This search looked for a crystal among 11 crystals that contain tantalum whose density of states near the Fermi level came to 1.1 states/eV per atom within 0.1 states/eV per atom, calculating each candidate in turn with PBE in Quantum ESPRESSO 7.5.

The table below gave the known mean atomic mass of each candidate.

| candidate | mean atomic mass (u) |
|---|---|
| Ta2W2C3N (Fmm2) | 97.5 |
| TaW3N4 (Amm2) | 98.6 |
| Ta3Ru5W2 (P2/m) | 141.6 |
| TaW (P2/m) | 182.4 |
| Ta2N (CdI2 type) | 125.3 |
| ZrTaSi2 (Pmc2_1) | 82.1 |
| TaAu7 (Im-3m) | 195.0 |
| Ti3TaSi3Ge (Pm) | 60.2 |
| TaCu (R-3m) | 122.2 |
| Ta3Nb3Pb2 (R32) | 154.5 |
| Ca2TaBiO6 (P4/mmm) | 56.6 |

Since earlier results for crystals that contain tantalum had mostly paired a higher mean atomic mass with a higher density of states near the Fermi level, this relation was used to pick the next candidate.

1. Calculation began with TaCu, whose density of states near the Fermi level came out at 0.8 states/eV per atom.
2. Since the value was below the target, the search moved to a higher mean atomic mass with Ta3Nb3Pb2, at 154.5 u, which gave 1.1 states/eV per atom.

This was the crystal that had been looked for, and the search ended.